This workflow searches 8 films that contain silicon for one whose work function equals 4.50 eV to within 0.04 eV, calculating candidates one after another with LDA in CP2K. The following table gives the mean nearest-neighbour distance of the candidates, taken from calculations made earlier.

| candidate | crystal structure | film | mean nearest-neighbour distance (Å) |
|---|---|---|---|
| MoSi2(110) | I4/mmm | 6.8 Å | 2.5319 |
| Al2Ni3Si(110) | – | 12 Å, Si at the surface | 2.3889 |
| NiSi(110) | Pmmn | 8.8 Å | 2.2718 |
| TiNiSi4(11-20) | R-3m | 9.1 Å | 2.3038 |
| Ni4Si3Ge(001) | – | 11 Å, Ge at the surface | 2.2535 |
| Zr3Si2(100) | P4/mbm | 7.1 Å | 2.5879 |
| Ti2SiGe(100) | C2/m | 8.7 Å | 2.5828 |
| TiSi(001) | Pnma | 5.0 Å | 2.4341 |

The choice is guided by earlier results for films that contain silicon, where the work function is mostly smaller when the mean nearest-neighbour distance is larger. Starting the search, NiSi(110) is calculated first and gives 4.93 eV. With the last result too high, Al2Ni3Si(110) is chosen next for its larger mean nearest-neighbour distance of 2.3889 Å. Its calculation gives 5.09 eV. The result for Al2Ni3Si(110) moved away from the target, against the rule of thumb, which shows that mean nearest-neighbour distance is not all that matters. The search continues. Since the result lies above the target, a crystal with a larger mean nearest-neighbour distance is taken next: Ti2SiGe(100), at 2.5828 Å, which gives 3.91 eV. With the last result too low, TiSi(001) is chosen next for its smaller mean nearest-neighbour distance of 2.4341 Å. Its calculation gives 4.48 eV. Since the result lies within the tolerance around the target of 4.50 eV, this crystal is the one sought, and the search is complete.